We seek, among 13 crystals that contain hafnium, a crystal whose density is 10.86 g/cm³, to within 0.20 g/cm³. Candidates are calculated one after another with PBEsol in Quantum ESPRESSO. We know the mean atomic mass of all candidates beforehand. It is given in the table.

| candidate | mean atomic mass (u) |
|---|---|
| HfTi2O6 (P-3m1) | 41.1 |
| Hf2VC3 (I4/mmm) | 74.0 |
| Zr2Hf2CN2 (P2) | 82.8 |
| Hf2NiRu (P4/mmm) | 129.2 |
| Hf2Ni2Si3Ge (Pm) | 78.9 |
| HfNb4N5 (Immm) | 62.0 |
| Hf2TaNbN4 (P-6m2) | 85.9 |
| HfTi2MoN4 (P4/mmm) | 53.3 |
| Hf2CrCN2 (I4mm) | 74.8 |
| HfTiPb2O6 (R3m) | 73.7 |
| HfTiW2O8 (Pmmm) | 60.2 |
| HfTiMoC (P6_3mc) | 83.6 |
| HfSi2SnO8 (I-4m2) | 40.1 |

Among crystals that contain hafnium, a higher mean atomic mass has mostly gone with a higher density in earlier results. The search uses this to choose among the candidates.

1. For HfTi2MoN4, the first candidate, the calculation yields 8.79 g/cm³.
2. The value lies below the target. A higher mean atomic mass is called for, and Hf2VC3, at 74.0 u, gives 10.99 g/cm³.

The tolerance is satisfied. The search ends with this crystal.